We want to find the pressure at which Ca2GeO4 (I4/mmm) has a lattice parameter c of 11.47 Å, within 0.01 Å. The runs are done with PBEsol, using Quantum ESPRESSO. We should keep in mind that runs can only be made at the following settings: 0, 5, 10 and 15 GPa.

The first run, at 0 GPa, gives 11.64 Å. The value so far is too high. Since pressure usually shortens the lattice parameters, the next setting should lie on the side this indicates, and so we take 5 GPa, which gives 11.55 Å. A straight line through the last two runs reaches the target at about 9.4 GPa. The nearest available setting is 10 GPa, and it gives 11.47 Å. The result is close enough to the target of 11.47 Å, and no further runs are needed.

For reference, all of these runs are collected here in the order they were carried out.

| pressure (GPa) | c (Å) |
|---|---|
| 0 | 11.64 |
| 5 | 11.55 |
| 10 | 11.47 |